### Looking for the right effective electron mass among crystals that contain magnesium

Here the goal is an effective electron mass of 0.690 mₑ, to within 0.020 mₑ, and the candidates are 11 crystals that contain magnesium. Using GLLB-SC in GPAW, we calculate them one at a time. For the geometry, an earlier relaxation with PBEsol was used. The band gap of every candidate is known from previous calculations. Here they are:

\begin{tabular}{lrr}
\hline
candidate & structure & band gap (eV) \\
\hline
MgZnF4 & I4\_1md & 8.483 \\
Mg3ZnF8 & Immm & 9.719 \\
MgCdSeS & R3m & 3.226 \\
MgZn2SeS2 & I-4m2 & 3.558 \\
SrMgF4 & R-3m & 11.421 \\
MgGeN2 & P3m1 & 1.280 \\
MgCu2SnS4 & I-4 & 1.507 \\
SrMgSe2 & R-3m & 4.266 \\
Mg3Br4F2 & I4/mmm & 6.779 \\
Mg2PBr & P-6m2 & 2.886 \\
MgZnSeS & R3m & 3.420 \\
\hline
\end{tabular}

For crystals that contain magnesium, earlier results show that band gap and effective electron mass tend to rise together: a larger band gap mostly means a larger effective electron mass. We use this to pick the next candidate.

The search begins with SrMgSe2, giving 0.419 mₑ. The value lies below the target. A crystal with a larger band gap should help, so Mg3ZnF8 (9.719 eV) is next, giving 0.695 mₑ. This is the crystal we were looking for.